## Which of the crystals of space group P1 meets a volume per atom target

The search covers 13 crystals of space group P1. Sought: a volume per atom of 12.02 Å³ within 0.70 Å³, calculated with PBE in the unnamed plane-wave code, one candidate per run. The mean atomic mass is already known for each candidate:

```
candidate      mean atomic mass (u)
YAl3N4                         28.2
Al8O11                         20.6
Al3Ga2As5                      59.5
As                             74.9
Zr3Ti3TaRe5                   127.4
Cu3Ag2RhIr6                   138.6
ZnO                            40.7
Cu5AgOs2                      100.8
Sn                            118.7
Co8CuPd3Rh3Ru                  79.0
Zr7O16                         38.9
HfC                            95.3
Mg8O7                          20.4
```

The choice of candidate relies on earlier results for crystals of space group P1, in which a higher mean atomic mass mostly came with a larger volume per atom.

The first candidate, Zr3Ti3TaRe5, gives 16.97 Å³. A lower mean atomic mass should lower the result. Candidate HfC (95.3 u) gives 14.91 Å³. From a linear estimate the target lies at a mean atomic mass of about 50.3 u. Al3Ga2As5, with 59.5 u, comes nearest of those left and gives 23.61 Å³. Al3Ga2As5 does not follow the rule of thumb: its result is further from the target. Other factors besides the mean atomic mass play a part. Since the value is above the target, Mg8O7 follows, with its lower mean atomic mass of 20.4 u. It gives 10.42 Å³. The last two results, joined by a straight line, place the target near a mean atomic mass of 25.1 u. Of the remaining candidates, YAl3N4 (28.2 u) is closest. Result 12.18 Å³. This crystal meets the target within tolerance, found after five runs. End of search.